Here's the question. At what share of N replaced by P does the lattice parameter a of AlBN2 (Pmc2_1) reach 3.3233 Å, within 0.0300 Å? We answer it with PBEsol calculations in SIESTA. Runs are possible at 0, 25, 50, 75 and 100 %. That's the full list.

Let's begin at 0 %. We get 2.8194 Å. The first run used the extreme setting. Its value came out too low. That leaves one direction. We try 50 % and get 3.2317 Å. Still short of the target. We go further, to 100 %. There it's 3.4731 Å. Draw a straight line through the last two runs. It hits the target at about 69 %. The nearest setting we can use is 75 %. There we get 3.3176 Å. That is close enough to 3.3233 Å. The search is done after four runs.